Among 12 crystals that contain indium, a crystal with a longitudinal speed of sound of 6.42 km/s within 0.20 km/s is sought. The candidates are calculated one after another with PBEsol in Quantum ESPRESSO.

Each candidate's mean atomic mass, already known, is given in the table below.

```json
[
  {"candidate": "InBAs2", "structure": "P-4m2", "mean atomic mass (u)": 68.9},
  {"candidate": "Al2InNi3", "structure": "P-3m1", "mean atomic mass (u)": 57.5},
  {"candidate": "Al4InN5", "structure": "R-3m", "mean atomic mass (u)": 29.3},
  {"candidate": "InTlAg2I4", "structure": "I422", "mean atomic mass (u)": 130.3},
  {"candidate": "AlInHgSe4", "structure": "I-4", "mean atomic mass (u)": 94.0},
  {"candidate": "Al3In2As3P2", "structure": "R3m", "mean atomic mass (u)": 59.7},
  {"candidate": "GaIn2P3", "structure": "I-4m2", "mean atomic mass (u)": 65.4},
  {"candidate": "TaInPt", "structure": "half-Heusler", "mean atomic mass (u)": 163.6},
  {"candidate": "ZrInN2", "structure": "P4/mmm", "mean atomic mass (u)": 58.5},
  {"candidate": "ScInN2", "structure": "I4_1/amd", "mean atomic mass (u)": 46.9},
  {"candidate": "YIn2N3", "structure": "Immm", "mean atomic mass (u)": 60.1},
  {"candidate": "ScInN2", "structure": "P-4m2", "mean atomic mass (u)": 46.9}
]
```

In earlier results for crystals that contain indium, crystals with a higher mean atomic mass were mostly found to have a lower longitudinal speed of sound, and this was taken into account in choosing the next candidate.

Calculation of TaInPt as the first candidate yields 4.45 km/s.

This result is too low, so a crystal with a lower mean atomic mass is taken next: InTlAg2I4, with a mean atomic mass of 130.3 u. It gives 2.31 km/s.

The rule of thumb is not borne out by InTlAg2I4, whose result lies further from the target. Factors other than the mean atomic mass are evidently involved, and further candidates are calculated. To raise the result, a crystal with a lower mean atomic mass is selected: ScInN2 (I4_1/amd) (46.9 u). Its calculation yields 7.27 km/s.

A straight-line estimate through the latest two results gives a mean atomic mass of about 61.2 u. Of the candidates not yet calculated, YIn2N3 lies nearest, at 60.1 u, and yields 6.28 km/s.

This crystal meets the target within the tolerance and is thus the one being looked for.